### SrNbSeO2 (P4/mmm): finding the pressure that gives a target lattice parameter a

We sought the pressure at which the lattice parameter a of SrNbSeO2 (P4/mmm) reaches 3.9759 Å, within 0.0050 Å. The lattice parameter a was calculated with LDA in Quantum ESPRESSO 7.5. Only 0, 5, 10 and 15 GPa are available as settings for the runs.

The run at 0 GPa gives 4.0397 Å. The current result is too high. Because pressure usually shortens the lattice parameters, the search moved to 5 GPa, which gave 4.0049 Å.

A straight line through the last two runs reaches the target at about 9.2 GPa. The nearest available setting is 10 GPa, which gives 3.9735 Å. This lies within the tolerance, which ends the search after three runs.

Each run from the steps above is given in the table below, in the order performed.

| pressure (GPa) | a (Å) |
|---|---|
| 0 | 4.0397 |
| 5 | 4.0049 |
| 10 | 3.9735 |